Using HSE06@PBE in GPAW, we search 17 crystals that contain sulfur for one with a minimum direct gap of 2.241 eV, allowing a deviation of 0.070 eV. Candidates are calculated one at a time. The crystal structures were relaxed beforehand with PBE+D3(BJ), a different method from the one used for these calculations.

Before the search begins, the mean atomic mass is known for every candidate. The table lists these values.

\begin{tabular}{lrr}
\hline
candidate & structure & mean atomic mass (u) \\
\hline
Zr2HfSeS5 & P3m1 & 66.69 \\
ZrPbS2F2 & P4mm & 66.76 \\
WMo3Te2Se3S3 & Pm & 88.33 \\
GaInS2 & Pm & 62.17 \\
WMoS4 & P-6m2 & 68.01 \\
ZrSeS & P2/m & 67.42 \\
GaSBr & Pmmn & 60.56 \\
Hf2Se3S & C2/m & 104.33 \\
Mo2SeS3 & P2/m & 61.18 \\
AlInS3 & Cm & 47.60 \\
LiS2ClO2 & Imm2 & 23.08 \\
ZrS2 & P6\_3mc & 51.78 \\
Ga4Te2SeS & Cm & 80.64 \\
SiSn3S8 & C2/m & 53.39 \\
Al8Te3Se3S2 & Pm & 56.23 \\
W2Mo2Se7S & Cm & 95.37 \\
ZrSnSeS3 & P3m1 & 64.18 \\
\hline
\end{tabular}

We can narrow the search with a trend seen in earlier results for crystals that contain sulfur: those with a higher mean atomic mass mostly have a smaller minimum direct gap.

The search starts with Hf2Se3S, which gives 1.193 eV. The value lies below the target. We therefore choose a crystal with a lower mean atomic mass, namely WMoS4 (68.01 u), which gives 2.121 eV. From a linear estimate, a mean atomic mass of about 63.31 u should hit the target. Of the remaining crystals, ZrSnSeS3 is closest at 64.18 u, and its result is 2.204 eV. The search ends here, as this crystal matches what we were looking for.